Adjusting the biaxial strain in the (001) plane to obtain a chosen band gap for HfTiO4 (I-4m2)

The aim is to find the biaxial strain in the (001) plane at which the band gap of HfTiO4 (I-4m2) reaches 3.365 eV, within 0.010 eV. Calculations with mBJ in VASP are used to answer this. Before these calculations, all structures were relaxed with PBEsol. Runs can be performed at -2.4, -1.6, -0.8 and 0 %, and at no settings in between.

The first run, at 0 %, gives 3.224 eV. The opening run sat at one end of the available settings, and the value it produced was too low. The remaining candidates all lie on one side, so -0.8 % comes next. Its result is 3.291 eV. A straight line through the last two runs reaches the target at about -1.68 %. The nearest available setting is -1.6 %, which gives 3.361 eV. That value is close enough to the target of 3.365 eV, and no further runs are needed.